### Tuning the mean nearest-neighbour distance of HfO2 (P4_2/nmc) by biaxial strain in the (100) plane

To determine the biaxial strain in the (100) plane that gives HfO2 (P4_2/nmc) a mean nearest-neighbour distance of 2.0529 Å (within 0.0008 Å), I performed calculations with HISS in the unnamed plane-wave code. Calculations are available only at the following settings: -2.4, -1.2, 0, +1.2 and +2.4 %.

At 0 %, the starting point, the result is 2.0658 Å.
That is too high, but from one point alone I cannot tell which direction lowers it. I therefore tried +1.2 % and obtained 2.0591 Å.
A straight line through the last two runs reaches the target at about +2.3 %. The nearest available setting is +2.4 %, and there I obtain 2.0527 Å.
The result falls within the tolerance, and three runs were enough to reach it.